Task: set the share of Ti replaced by Ge so that the volume per atom of TiO2 (P6_3/mmc) is 23.552 Å³, within 0.100 Å³. Method: WC. Program: SIESTA. Only the settings 0, 25, 50, 75 and 100 % can be computed.

The first run, at 75 %, gives 22.255 Å³. The value so far is too low. A second run follows at 25 %, to see which way to go. Result: 23.585 Å³.

The result is close enough to the target. No further run is needed. An interpolation between runs gives about 26.2 % for exactly 23.552 Å³.